Calculations with PET-OMat-S in UPET 0.3.1 were used to determine at which biaxial strain in the (0001) plane the mean nearest-neighbour distance of AlBPN (P3m1) comes to 1.7668 Å, within 0.0010 Å. Runs are available at -3, -2, -1 and 0 % and at no other settings, which means the setting in question can only be one of these.

At −1 %, the first value obtained is 1.7745 Å. It is known that stretching a crystal usually moves its atoms apart. With the current value too high, this pointed the search toward −3 %, and the run there gave 1.7591 Å. Drawing a straight line through the two most recent points puts the target at roughly −2.0 %, and the run at −2 %, the nearest available setting, yields 1.7668 Å. This lies within the tolerance, so the search ends here after three runs.

The following table gathers these runs, ordered as they were performed.

| strain (%) | mean nearest-neighbour distance (Å) |
|---|---|
| −1 | 1.7745 |
| −3 | 1.7591 |
| −2 | 1.7668 |